Matching a wanted substitution energy within a set of cadmium-doped crystals

Among 10 cadmium-doped crystals, a crystal with a substitution energy of 0.44 eV, within 0.10 eV, is sought. The candidates are calculated individually with MACE-MPA-0 in MACE.

For each candidate, the change in volume per atom has already been calculated. These values are as follows.

| candidate | crystal structure | defect | change in volume (%) |
|---|---|---|---|
| Al2GaInSb4 | Cm | Cd-doped, cell of 32 atoms | 0.1 |
| Th3In5 | Cmcm | Cd-doped, cell of 32 atoms | -0.1 |
| LiGaSe2 | P-4m2 | Cd-doped, cell of 32 atoms | 1.5 |
| In2AsN | R3m | Cd-doped, cell of 28 atoms | 0.1 |
| Sc2Al2InN5 | R-3m | Cd-doped, cell of 40 atoms | 2.8 |
| Al2Ga2SbAs3 | Amm2 | Cd-doped, cell of 48 atoms | 1.1 |
| MgTiBi2S6 | R3 | Cd-doped, cell of 30 atoms | -2.0 |
| Sc2AlInN4 | Pmm2 | Cd-doped, cell of 32 atoms | 3.6 |
| AlIn5Sb6 | Cm | Cd-doped, cell of 24 atoms | 0.0 |
| GaInSbN | R3m | Cd-doped, cell of 28 atoms | 0.7 |

Earlier results for cadmium-doped crystals show that those with a larger change in volume per atom mostly also have a higher substitution energy. This relation guides the choice of the next candidate.

Calculation begins with Cd-doped Sc2Al2InN5, which gives 4.43 eV. Since the value exceeds the target, the next candidate has a smaller change in volume per atom. This is Cd-doped Th3In5 (-0.1 %), which yields 0.39 eV. Since the value is sufficiently close to the target of 0.44 eV, this is the crystal that was being looked for. The search required two runs.